### Setting the Fermi velocity of Sn (I4_1/amd) by variation of strain along [001] under uniaxial stress

The question is at which strain along [001] under uniaxial stress the Fermi velocity of Sn (I4_1/amd) reaches 12.245 ×10⁵ m/s, within 0.010 ×10⁵ m/s. Calculations with LDA in Elk are used to answer it. Structural relaxation was carried out separately, with r2SCAN, before the present calculations. No settings other than -1, -0.5, 0, +0.5 and +1 % could be computed in this series.

At -0.5 %, the result was 12.456 ×10⁵ m/s. As the value is too high and the direction is not yet known, a second point was calculated at 0 %. The result was 12.382 ×10⁵ m/s. A straight line through the last two runs reaches the target at about +0.93 %. The nearest available setting, +1 %, gave 12.241 ×10⁵ m/s. The target is thus met within the tolerance, and the search concludes.